Biaxial strain in the (0001) plane and the band gap of ZrHf2Se5S (P3m1)

This section asks one question. What biaxial strain in the (0001) plane gives ZrHf2Se5S (P3m1) a band gap of 0.422 eV, within 0.009 eV? Runs with vdW-DF-C09 in SIESTA 5.4.2 settle it. We can compute results at -0.8, 0, +0.8 and +1.6 %, and at no other setting.

At 0 %, the first run yields 0.358 eV. This value is too low. With only one run, the direction is open. A second run at +0.8 % gives 0.401 eV. This moved toward the target, but not far enough. We go further, to +1.6 %. The result is 0.423 eV. The value falls within the tolerance. The search took three runs in all. Between the runs, the value should equal 0.422 eV at about +1.564 %.